### Worked exercise: finding the biaxial strain in the (11-20) plane that gives Ga6InAs7 (R3m) a chosen mean nearest-neighbour distance

Problem: at which biaxial strain in the (11-20) plane does the mean nearest-neighbour distance of Ga6InAs7 (R3m) reach 2.4341 Å, within 0.0020 Å? We answer this with calculations using PBEsol in VASP 6.6.1. The calculations are limited to the settings -1.6, -0.8, 0, +0.8 and +1.6 %.

A first calculation at 0 % yields 2.4601 Å. We have a value that is too high. It is known that stretching a crystal usually moves its atoms apart. That points the search toward -1.6 %. With -1.6 % we obtain 2.4342 Å. The tolerance is met. The search took two runs.